Which of the crystals of space group Cm that contain selenium reaches a chosen band gap

This section searches 13 crystals of space group Cm that contain selenium for a band gap of 1.0 eV, with a tolerance of 0.1 eV. We compute the band gap of one candidate after another with PBE in VASP.

The table below lists the formation energy for every candidate, taken from earlier calculations.

\begin{tabular}{lr}
\hline
candidate & formation energy (eV/atom) \\
\hline
Mg2Cd2TeSe3 & -0.86 \\
Sn3TeSeS & -0.34 \\
Mg3Cd3Se4S2 & -0.96 \\
MgPb4Te2Se3 & -0.58 \\
Cs4TeSe5 & -0.85 \\
Li4SiGeSe6 & -0.84 \\
Zn2Hg3Te4Se & -0.29 \\
Mg7HgSe2S6 & -1.22 \\
Cd2Hg2Te3Se & -0.33 \\
HgPb3Se2S2 & -0.37 \\
Cs2Rb2Se3S3 & -0.82 \\
Pt3Te4Se2 & -0.38 \\
Cd3Pb3Te3SeS2 & -0.40 \\
\hline
\end{tabular}

The choice of the next candidate follows a trend seen in earlier results for crystals of space group Cm that contain selenium: a higher formation energy mostly comes with a smaller band gap.

We begin with Cd3Pb3Te3SeS2, which gives 0.3 eV. Since the result falls short of the target, the next candidate has a lower formation energy. We take Cs2Rb2Se3S3 (−0.82 eV/atom) and find 1.0 eV. Cs2Rb2Se3S3 reaches 1.0 eV within the tolerance, at 1.0 eV. This ends the search.